Calculations with GFN1-xTB in tblite are used to find the biaxial strain in the (0001) plane at which the mean nearest-neighbour distance of Si9SnC2 (P3) comes to 2.048 Å, within 0.002 Å. The runs are limited to -2, -1, 0, +1 and +2 %, and no other settings can be calculated.

A first run was made at 0 %, giving 2.059 Å. The value obtained so far is too high. Since stretching a crystal usually moves its atoms apart, the next run is made with −1 %, which gives 2.049 Å. This agrees with the target of 2.048 Å within the tolerance. The search is therefore completed, after two runs.